This entry looks for the share of Se replaced by S at which CdSe (zinc blende) has a volume per atom of 25.0 Å³, within 0.2 Å³. The runs use revPBE+D3(BJ) in CP2K. Only 0, 25, 50, 75 and 100 % can be used as settings.

Starting at 25 % gives a value of 27.5 Å³.

The value is above the target. A second run at 75 % is needed to find the direction. It gives 25.8 Å³.

A straight line through the last two runs reaches the target at about 99 %. The nearest available setting is 100 %. It gives 25.0 Å³.

The result meets the target within the tolerance. No further runs are needed.